## Pressure as a control on the volume per atom of CdCu2SnO4 (P-3m1)

We sought the pressure at which the volume per atom of CdCu2SnO4 (P-3m1) reached 13.0 Å³ to within 0.2 Å³, using PBEsol calculations in VASP 6.6.1. Runs were possible only at 0, 4, 8 and 16 GPa.

A first run at 16 GPa gave 12.7 Å³. Because pressure lowers the volume per atom, and the value so far was too low, we moved to 4 GPa. It gave 13.9 Å³.

With the target between the values at 4 GPa and 16 GPa, the next choice was 8 GPa. This gave 13.5 Å³. No available setting reached the target of 13.0 Å³ within the tolerance. It lay between the results for the neighbouring settings 8 GPa and 16 GPa, of which 16 GPa was closer at 12.7 Å³. Drawing a straight line between the two gave about 13.0 GPa.

The following table records each run in the sequence in which it was performed.

```
pressure (GPa),volume per atom (Å³)
16,12.7
4,13.9
8,13.5
```